Adjustment of the thickness of a film with (10-10) faces to reach a chosen ionisation energy for ZnTe (wurtzite)

The aim here is to find the thickness of a film with (10-10) faces at which ZnTe (wurtzite) has an ionisation energy of 5.182 eV, within 0.009 eV, using PBE calculations in GPAW. Calculations can be carried out only at 3.8, 7.5, 11.3 and 15.1 Å, so any answer is restricted to these settings.

The search begins with a run at 3.8 Å. The result is 5.413 eV. The first run used a setting at the end of the available range, and its result was too high. Only settings on one side therefore remain, and the next to try is 11.3 Å, which gives 5.210 eV.

The last step went the right way but not far enough, so the next run is at 15.1 Å. It gives 5.187 eV. That is within the tolerance of the target value, and no further runs are needed.